Tuning the band gap of CdTe (zinc blende) by share of Cd replaced by Zn

For CdTe (zinc blende), the share of Cd replaced by Zn is sought at which the band gap equals 1.18 eV to within 0.05 eV. The runs are done with PBEsol in PySCF. The available settings are limited to 0, 25, 50, 75 and 100 %.

Starting at 50 % gives a value of 0.85 eV. This is too low, and one run does not show which way to go. A second run at 25 % gives 0.79 eV. The value moved away from the target. A run at 100 %, in the opposite direction, gives 1.28 eV. A linear estimate points to roughly 85 %, so the next run is at the nearest setting, 75 %. It gives 1.04 eV. The target of 1.18 eV falls between the results of the neighbouring settings 75 % and 100 %. No setting lies between them, and neither result is within the tolerance. 100 % gives the closest value, 1.28 eV. Linear interpolation estimates the crossing at about 90 %.

The runs described above are collected below in chronological order.

```
share replaced (%),band gap (eV)
50,0.85
25,0.79
100,1.28
75,1.04
```